## The pressure at which K (bcc) reaches the wanted lattice parameter a

In this part we want to find the pressure at which the lattice parameter a of K (bcc) reaches 4.8770 Å, within 0.0400 Å. To answer this we ran calculations with PBE in VASP. Only the settings 1, 2, 3 and 4 GPa were possible for the runs.

The first run, at 2 GPa, gives 4.7639 Å. So far the value is too low. We know that pressure usually shortens the lattice parameters, so the next step was 1 GPa, which gave 4.9533 Å. Neither 1 GPa nor 2 GPa gets within the tolerance of the target, even though 4.8770 Å lies between their results and no setting lies between them. The best we have is 1 GPa at 4.9533 Å. Interpolating linearly gives an estimate of about 1.4 GPa.